## Selecting from crystals that contain ruthenium by formation energy

Find which of 10 crystals that contain ruthenium has a formation energy within 0.05 eV/atom of −1.19 eV/atom. Each candidate is calculated in turn, using r2SCAN+rVV10 in the unnamed code. For reference, earlier calculations provide the mean nearest-neighbour distance of every candidate:

\begin{tabular}{lr}
\hline
candidate & mean nearest-neighbour distance (Å) \\
\hline
IrRu3O8 (Immm) & 1.9346 \\
ThRu2Ge2 (I4/mmm) & 2.6044 \\
Al3NiCuRu (Cmcm) & 2.4625 \\
V2RuWO10 (Pmn2\_1) & 1.7507 \\
CuRu5 (P-6m2) & 2.6033 \\
Pt2Ru2SiGe (R3m) & 2.4266 \\
NiRu2 (P-62m) & 2.5670 \\
Al6CoNi3Ru2 (Cmmm) & 2.4765 \\
Ir3RuO8 (Immm) & 1.9476 \\
Cr3RuCN3 (P3m1) & 1.9885 \\
\hline
\end{tabular}

We are guided by earlier results for crystals that contain ruthenium: where the mean nearest-neighbour distance is larger, the formation energy is mostly higher as well. Candidate 1 is Ir3RuO8, with a formation energy of −1.05 eV/atom. Too high, so IrRu3O8 is tried next, with its smaller mean nearest-neighbour distance of 1.9346 Å. Result: −1.18 eV/atom. This crystal therefore meets the requirement, which ends the search.